**Finding the shear strain between [001] and [110] that gives SiC (zinc blende) a chosen mean nearest-neighbour distance**

The aim is to set the shear strain between [001] and [110] so that SiC (zinc blende) reaches a mean nearest-neighbour distance of 1.8906 Å, to within 0.0010 Å. Calculations with PBEsol in GPAW 26.7.0 are used for this. Only a fixed set of settings is allowed: 0, +1.8, +3.6 and +5.4 %.

Run one, at +5.4 %, returns 1.8631 Å. The first setting was the outermost one available. Its value was too low. So the remaining choices all lie on one side. We try +1.8 % next and obtain 1.8806 Å. A linear estimate from the last two points puts the target near −0.3 %. We run at 0 %, the closest setting on offer, and get 1.8899 Å. This meets the target of 1.8906 Å. We stop here.